## Ti4VCN4 (R3m): determination of the biaxial strain in the (0001) plane required for a specified mean nearest-neighbour distance

We require the biaxial strain in the (0001) plane that brings the mean nearest-neighbour distance of Ti4VCN4 (R3m) to 2.0850 Å (tolerance 0.0010 Å). Runs were made with SIESTA at the LDA level. Runs are limited to -0.75, 0, +0.75 and +1.5 %, and no intermediate settings are available.

A first calculation at +1.5 % yields 2.0925 Å.

The value so far is too high. Since stretching a crystal usually moves its atoms apart, the next setting is 0 %, on the side this indicates. It gives 2.0790 Å.

A straight line through the last two runs reaches the target at about +0.67 %. The nearest available setting is +0.75 %, which gives 2.0856 Å.

The value falls within tolerance, which concludes the search after three runs.

A complete record of the runs, in order of execution, is given in the table below.

```
strain (%)  mean nearest-neighbour distance (Å)
1.5                                      2.0925
0                                        2.0790
0.75                                     2.0856
```